Which of 12 crystals of three elements has a band gap of 8.690 eV, within 0.300 eV? We calculate the band gap one candidate at a time with G0W0@PBEsol in VASP. All crystals entered the calculations in structures previously relaxed with PBEsol.

We start from the mean atomic mass of each candidate, already available and shown below.

| candidate | structure | mean atomic mass (u) |
|---|---|---|
| AlGa2N3 | P6_3mc | 34.7 |
| Zr3HfO8 | P-43m | 48.3 |
| HfPdSi | half-Heusler | 104.3 |
| LiTaO3 | P4/mbm | 47.2 |
| SrClF | P4/nmm | 47.4 |
| AlGa3P4 | P-4m2 | 45.0 |
| ScInN2 | R-3m | 46.9 |
| AlBO3 | R-3c | 17.2 |
| MgHgS2 | R3m | 72.3 |
| ScPtSb | half-Heusler | 120.6 |
| Zr3SiO8 | P-43m | 35.8 |
| Na3ClO | Pm-3m | 24.1 |

In earlier results for crystals of three elements, the mean atomic mass and the band gap mostly moved in opposite directions, with a higher mean atomic mass matching a smaller band gap. This informs which candidate comes next. First, LiTaO3: the result is 3.720 eV. Since the value is below the target, we turn to AlBO3, with a lower mean atomic mass of 17.2 u. It returns 8.571 eV. That meets the target of 8.690 eV within the tolerance. The search ends here, after two runs.